Setting the pressure to match a wanted lattice parameter c for Zr3Hf2Ti3Si8 (Pmm2)

We want to find the pressure at which Zr3Hf2Ti3Si8 (Pmm2) has a lattice parameter c of 9.3971 Å, give or take 0.0500 Å. The runs use PET-MAD-S 1.6 in UPET. Only the following settings are available for runs: 0, 3, 6 and 12 GPa.

To begin, we calculate at 0 GPa. The result is 9.6249 Å. The result so far is too high. Since pressure usually shortens the lattice parameters, the next run moves to 6 GPa, which gives 9.3746 Å.

That is close enough to 9.3971 Å, and the search ends after two runs. An interpolation between the calculated points puts exactly 9.3971 Å at around 5.46 GPa.